The aim is to find the share of S replaced by Te at which CaMg2S3 (P-3m1) has a maximum zone-centre vibration frequency of 285.9 cm⁻¹, to within 5.0 cm⁻¹. Calculations use r2SCAN in the unnamed plane-wave code. Runs are possible only at 0, 16.7, 50, 83.3 and 100 %, so the answer is limited to these settings.

A first run at 100 % yields 265.4 cm⁻¹. Run one was made at the edge of the available settings. Its value was too low, which leaves settings on one side only. Setting 50 % comes next and gives 320.2 cm⁻¹. The straight line through the last two results meets the target at roughly 81 %. Running at the nearest setting, 83.3 %, gives 289.3 cm⁻¹. That meets the target of 285.9 cm⁻¹ within the tolerance. The search ends after three runs.